A target maximum zone-centre phonon frequency without LO shift among crystals that contain indium

Suppose we want a crystal with a maximum zone-centre phonon frequency without LO shift of 199 cm⁻¹, give or take 20 cm⁻¹, among 9 crystals that contain indium. We calculate the maximum zone-centre phonon frequency without LO shift of the candidates one by one with PET-OMAD-S, using UPET. For each candidate we already know the mean atomic mass, as the following table shows.

```
candidate,structure,mean atomic mass (u)
InAg9AuSn,P4mm,117
Ga2InBiSb2,P3m1,118
AlInBN3,Cm,32
AlGa2In3N6,P3m1,50
InSbTe2,R-3m,123
In6SbAs5,Cm,99
AlIn2As3,Imm2,80
Ga2InSb3,Imm2,103
In2CS,P3m1,68
```

Among crystals that contain indium, earlier results show that the maximum zone-centre phonon frequency without LO shift is mostly lower when the mean atomic mass is higher. This guided which candidate we tried.

We start with AlGa2In3N6. Its maximum zone-centre phonon frequency without LO shift is 731 cm⁻¹. We need to bring the value down, so the next crystal should have a higher mean atomic mass. We pick In6SbAs5 (99 u) and get 221 cm⁻¹. The last two results define a straight line, which meets the target at a mean atomic mass of about 101 u. Of the remaining candidates, Ga2InSb3 with 103 u is nearest to this, and it gives 209 cm⁻¹. This crystal is therefore the one we set out to find, with 199 cm⁻¹ as the target, and no further candidates needed checking.